# A crystal with a set minimum optical phonon frequency, sought among crystals of space group P-6m2

Among 9 crystals of space group P-6m2, one with a minimum optical phonon frequency of 43.5 cm⁻¹, within 5.0 cm⁻¹, is to be found. Candidates are calculated one at a time with PET-MAD-S 1.6 in UPET. Known bulk modulus of the candidates, from previous calculations:

| candidate | bulk modulus (GPa) |
|---|---|
| HfNbN2 | 238.0 |
| Cs3BrCl2 | 13.6 |
| TiW2CN2 | 273.7 |
| VWC2 | 255.3 |
| InAg2Sn | 60.5 |
| TaMo2CN2 | 286.3 |
| Ga2CuSnN4 | 178.7 |
| Rb4PBr | 12.5 |
| Ta2Nb3N5 | 279.8 |

Among crystals of space group P-6m2, a higher bulk modulus has mostly gone with a higher minimum optical phonon frequency in earlier results. The choice is guided by this.

The search starts with VWC2, for which a minimum optical phonon frequency of 221.3 cm⁻¹ is obtained. To bring the result down, Rb4PBr is calculated next, with a lower bulk modulus of 12.5 GPa. It gives 16.7 cm⁻¹. The last two results, joined by a straight line, point to a bulk modulus of about 44.3 GPa. Nearest among those left is InAg2Sn (60.5 GPa), which gives 40.8 cm⁻¹. This crystal is the one sought, and the search ends.